Search for a target minimum optical phonon frequency among crystals of space group P3m1

This section identifies which of 11 crystals of space group P3m1 has a minimum optical phonon frequency of 39.70 cm⁻¹, within 4.00 cm⁻¹. The minimum optical phonon frequency is calculated for one candidate at a time with r2SCAN+D3(BJ)-ATM in the unnamed code.

The mean nearest-neighbour distance of every candidate is known from earlier calculations and is given in the following table.

```json
[
  {"candidate": "MgZn3S4", "mean nearest-neighbour distance (Å)": 2.34},
  {"candidate": "Al2InP2N", "mean nearest-neighbour distance (Å)": 2.25},
  {"candidate": "ScInN2", "mean nearest-neighbour distance (Å)": 2.11},
  {"candidate": "Al2SbAs", "mean nearest-neighbour distance (Å)": 2.52},
  {"candidate": "Cd4SeS3", "mean nearest-neighbour distance (Å)": 2.55},
  {"candidate": "SiSeS", "mean nearest-neighbour distance (Å)": 2.37},
  {"candidate": "Zn4SeS3", "mean nearest-neighbour distance (Å)": 2.34},
  {"candidate": "MgZn3O4", "mean nearest-neighbour distance (Å)": 1.97},
  {"candidate": "AlGa2As2P", "mean nearest-neighbour distance (Å)": 2.40},
  {"candidate": "Ga3InTe2Se2", "mean nearest-neighbour distance (Å)": 2.56},
  {"candidate": "MgZn3Se4", "mean nearest-neighbour distance (Å)": 2.46}
]
```

Among crystals of space group P3m1, a larger mean nearest-neighbour distance has in earlier results mostly gone together with a lower minimum optical phonon frequency, and the selection follows this relation.

Calculated first, Zn4SeS3 has a minimum optical phonon frequency of 49.66 cm⁻¹. Since the result is too high, SiSeS is chosen next for its larger mean nearest-neighbour distance (2.37 Å). Its calculation yields 181.76 cm⁻¹. The result for SiSeS moved away from the target, contrary to the rule of thumb, so the mean nearest-neighbour distance does not determine the outcome alone. The search continues. Since the result is too high, Ga3InTe2Se2 is chosen next for its larger mean nearest-neighbour distance (2.56 Å). Its calculation yields 16.47 cm⁻¹. A straight line through the last two results places the target at a mean nearest-neighbour distance of about 2.53 Å. Of the remaining candidates, Al2SbAs comes closest (2.52 Å) and gives 38.56 cm⁻¹. The result matches the target of 39.70 cm⁻¹ within the tolerance, so this is the crystal that was looked for.